Using GPAW 26.7.0 with PBE0@PBE, I looked for the strain along [0001] under uniaxial stress at which the minimum direct gap of SiC (wurtzite) came to 5.808 eV, allowing a deviation of 0.020 eV. Before these runs, the structures had already been relaxed with PBE. Runs were possible at -3, -1.5, 0, +1.5 and +3 % and at no other settings.

The first run, at 0 %, gave 5.701 eV. Too low, and one point was not enough to know the direction. A second run at -1.5 % gave 5.588 eV. A straight line through the last two runs reached the target at about +1.4 %. The nearest available setting was +1.5 %, which gave 5.807 eV. That matched the target of 5.808 eV within the tolerance, so I stopped.